Crystals that contain nitrogen screened for Debye temperature

The question is which of 10 crystals that contain nitrogen has a Debye temperature of 689.1 K, within 10.0 K. I calculated the Debye temperature for one candidate at a time, with PBEsol in the unnamed plane-wave code.

Earlier calculations give the volume per atom of each candidate. Here they are:

```json
[
  {"candidate": "ZrHfTi2N4 (P4mm)", "volume per atom (Å³)": 10.59},
  {"candidate": "ZnCdC2N4 (R-3m)", "volume per atom (Å³)": 11.72},
  {"candidate": "YSc2In2N5 (P-1)", "volume per atom (Å³)": 12.36},
  {"candidate": "Hf6Al2CN (C2/m)", "volume per atom (Å³)": 16.66},
  {"candidate": "Ta2MoCN2 (Amm2)", "volume per atom (Å³)": 11.17},
  {"candidate": "Sc4InN5 (Immm)", "volume per atom (Å³)": 11.43},
  {"candidate": "Ta2V2CN (P3m1)", "volume per atom (Å³)": 12.01},
  {"candidate": "Si4GeSnN8 (Pm)", "volume per atom (Å³)": 11.69},
  {"candidate": "AlWCN (P3m1)", "volume per atom (Å³)": 11.73},
  {"candidate": "HoY3N4 (Pm-3m)", "volume per atom (Å³)": 14.20}
]
```

I went by a trend seen in earlier results for crystals that contain nitrogen. Those with a larger volume per atom mostly have a lower Debye temperature.

The first candidate is Ta2MoCN2. Its Debye temperature comes out as 574.4 K.

The result is below the target. I moved to a crystal with a smaller volume per atom, ZrHfTi2N4 with 10.59 Å³. It comes out at 683.7 K.

That settles it, after two runs in total.